**A crystal with a target elastic constant C12 among crystals that contain bromine**

Here 11 crystals that contain bromine are screened for an elastic constant C12 of 84 GPa, within 3 GPa. The elastic constant C12 of each candidate is computed separately with SevenNet-l3i5 in SevenNet 0.13.0.

Earlier calculations give the volume per atom of every candidate. These values are collected in the table below.

| candidate | structure | volume per atom (Å³) |
|---|---|---|
| Mg4AsBr5 | P-62m | 29.6 |
| KPbBr3 | cubic perovskite | 42.5 |
| Cu2BrCl | P3m1 | 21.4 |
| Cs4NbAlBr12 | R-3m | 40.2 |
| Mg2SnPBr3 | P4/mmm | 25.7 |
| LiNiBrO6 | P312 | 10.8 |
| Cs2CuPBr6 | P4/mmm | 31.2 |
| Cu2BrN | P-4m2 | 16.9 |
| CsKSn2Br6 | P4/mmm | 40.3 |
| MoTeBr | F-43m | 26.1 |
| LiCuBr2 | P4/mmm | 19.9 |

Among crystals that contain bromine, a larger volume per atom mostly goes with a lower elastic constant C12, as earlier results show. The search uses this to choose the next candidate. The search starts with Cs2CuPBr6, which gives 16 GPa. A result that is too low calls for a smaller volume per atom. The candidate LiNiBrO6 has 10.8 Å³. It yields 84 GPa. The target was 84 GPa, and this result lies within the tolerance. This crystal is therefore the one that was sought.